### Among crystals of three elements, one crystal with the wanted maximum zone-centre phonon frequency without LO shift

One at a time, 12 crystals of three elements are examined with PBE in VASP 6.6.1 to find a crystal whose maximum zone-centre phonon frequency without LO shift comes to 655.20 cm⁻¹, within 40.00 cm⁻¹.

For each candidate, the volume per atom is already known from previous calculations:

```
candidate,volume per atom (Å³)
GaTlF4 (I-4m2),18.9
ZrHf2Nb (Pmm2),21.5
Al3NiAg2 (P4/mmm),15.1
ScAuTe2 (R3m),34.3
Ag3Br2Cl (P-3m1),23.9
SiSn3O8 (Cmmm),11.4
ZnCdSe2 (P3m1),26.6
LiInO2 (P4/mmm),10.6
AlNiCu2 (P3m1),12.4
OsBC (P-6m2),9.4
MgBeSe2 (P6_3mc),22.0
MgSiN2 (R3m),11.1
```

Previous results for crystals of three elements reveal that the volume per atom and the maximum zone-centre phonon frequency without LO shift tend to move in opposite directions, those with a larger volume per atom mostly having a lower maximum zone-centre phonon frequency without LO shift. This helps to narrow the search.

1. The first candidate is ZrHf2Nb, whose maximum zone-centre phonon frequency without LO shift comes out as 146.68 cm⁻¹.
2. The last result lies below the target, which points to a crystal with a smaller volume per atom. OsBC, at 9.4 Å³, produces 1189.35 cm⁻¹.
3. Linear estimation gives a volume per atom of about 15.6 Å³ for the target. Among the candidates left, Al3NiAg2 lies nearest at 15.1 Å³, and its result is 319.69 cm⁻¹.
4. A linear estimate from the last two results gives a volume per atom of about 12.9 Å³. AlNiCu2 is nearest among those left. Its volume per atom is 12.4 Å³, and it gives 337.78 cm⁻¹.
5. The result falls short of the target, and the search turns to a smaller volume per atom. The choice is LiInO2, at 10.6 Å³, which yields 628.72 cm⁻¹.

With this value close to 655.20 cm⁻¹, the search has found its crystal after five runs.